Dependence of the lattice parameter c of TiH2 (I4/mmm) on the pressure and choice of a working point

For TiH2 (I4/mmm), the pressure is to be found at which the lattice parameter c comes to 4.105 Å ± 0.005 Å. Each setting is calculated with PBEsol in the unnamed plane-wave code. Within this protocol, a run can be made at each of 0, 2.5, 5 and 7.5 GPa, and at no setting outside this list.

Starting at 0 GPa, the result is 4.139 Å. Because pressure usually shortens the lattice parameters, a result that is too high tells us which side to search next. The protocol takes 2.5 GPa and obtains 4.104 Å. The deviation from the target is now within the tolerance. The search therefore ends after two runs.